### Finding the pressure that gives Sr2HfNbO6 (P4/mmm) a chosen mean nearest-neighbour distance

Calculations with SevenNet-0 in SevenNet 0.13.0 are used to find at which pressure the mean nearest-neighbour distance of Sr2HfNbO6 (P4/mmm) equals 2.198 Å, within 0.002 Å. Calculations are available only at 0, 3, 6 and 9 GPa.

The first run, at 0 GPa, gives 2.221 Å. So far the value is too high. It is known that pressure usually brings the atoms closer together, and this points to 3 GPa as the next setting. The calculation there gives 2.209 Å.

On a straight line through the last two runs, the target falls at roughly 5.8 GPa. The next run is therefore at 6 GPa, which gives 2.198 Å. This meets the target of 2.198 Å within the tolerance, which ends the search.